This example shows how to search for the biaxial strain in the (001) plane that brings the volume per atom of Mn3Al (I4/mmm) to 12.000 Å³, within 0.009 Å³. Each run is a PBEsol calculation in Quantum ESPRESSO. We are limited to a fixed set of settings here, namely -2, -1, 0, +1 and +2 %, so no other values can be chosen.

The first run, at 0 %, gives 11.964 Å³. With the value currently too low, we can use the fact that stretching a crystal usually gives it more volume. This points us to +2 %, which gives 12.022 Å³. Fitting a straight line to the last two runs puts the target at about +1.2 %. Running at the nearest available setting, +1 %, we obtain 11.999 Å³. That is close enough to the target of 12.000 Å³, and we can stop.